# Control of volume per atom in Al2PN (R3m) by biaxial strain in the (0001) plane

At which biaxial strain in the (0001) plane does the volume per atom of Al2PN (R3m) come to 15.119 Å³, within 0.030 Å³? This question is addressed by vdW-DF-C09 calculations performed with SIESTA 5.4.2. The settings considered here are limited to -2.4, -1.6, -0.8 and 0 %.

Starting at 0 %, we obtain 15.291 Å³.

The present value is too high. Because stretching a crystal usually gives it more volume, the appropriate next setting is -1.6 %, and this yields 14.931 Å³.

The last two runs, joined by a straight line, indicate a setting of about -0.76 %. The nearest available choice is -0.8 %, returning 15.116 Å³.

As this matches 15.119 Å³ within the tolerance, the procedure is complete after three runs.